### Finding the strain along [0001] under uniaxial stress that gives MgO (P6_3/mmc) the wanted static permittivity

We look for the strain along [0001] under uniaxial stress at which MgO (P6_3/mmc) has a static permittivity of 7.8, within 0.1, and run PBE calculations in VASP 6.6.1 to find it. The workflow accepts only 0, +0.75, +1.5 and +2.25 % as settings, so the answer has to come from this list.

Starting at 0 %, we obtain 7.4. We begin at the edge of the range and get a value that is too low. This leaves one direction open, so we continue with +0.75 % and obtain 7.8. That is within the tolerance, so no further runs are needed.